We calculate the minimum direct gap of 12 crystals of three elements with PBEsol in VASP 6.6.1, one candidate at a time, until one comes within 0.100 eV of 1.348 eV.

For reference, the candidates and their mean nearest-neighbour distances from earlier calculations are:

| candidate | mean nearest-neighbour distance (Å) |
|---|---|
| Sc2InN3 (I4/mmm) | 2.22 |
| ZrTiS4 (P-4m2) | 2.47 |
| Al3GaS6 (R-3) | 2.39 |
| NaBS2 (R3m) | 2.04 |
| MgCd3S4 (P2_1/m) | 2.66 |
| VAlO4 (Cmcm) | 1.74 |
| MgGeN2 (I-42d) | 1.92 |
| LaGaO3 (I4/mcm) | 2.07 |
| RbSbO2 (C2/c) | 2.19 |
| Cs2PtI6 (Fm-3m) | 2.97 |
| MgCdTe2 (Cm) | 2.79 |
| Si4GeC5 (I-4) | 1.89 |

Earlier results for crystals of three elements show that those with a larger mean nearest-neighbour distance mostly have a smaller minimum direct gap. This guides which candidate to try next. We start with RbSbO2, which gives 2.122 eV. We need to come down, so we try ZrTiS4, whose mean nearest-neighbour distance of 2.47 Å is larger. The calculation gives 0.285 eV. The last two results, joined by a straight line, point to a mean nearest-neighbour distance near 2.31 Å. Running Al3GaS6, whose mean nearest-neighbour distance of 2.39 Å is the nearest among those left, gives 1.353 eV. That matches 1.348 eV within the tolerance, so this crystal is the one, found after three runs.